Search for the pressure that gives GaBiTeSe2 (P3m1) the wanted mean nearest-neighbour distance

For GaBiTeSe2 (P3m1), the pressure was sought at which the calculated mean nearest-neighbour distance equals 2.781 Å within 0.001 Å. All runs used LDA in CP2K 2026.2. Only the settings 0, 0.5, 1 and 1.5 GPa were accessible in the calculations.

The search begins at 0 GPa, where the result is 2.793 Å. It is known that pressure usually brings the atoms closer together. With the current value too high, 1 GPa is chosen next and yields 2.785 Å. Next, 1.5 GPa is chosen as the available setting nearest to 1.50 GPa, where a straight line through the last two results meets the target. It gives 2.781 Å. Since this is within the tolerance, no further runs are needed, and the search is complete after three runs.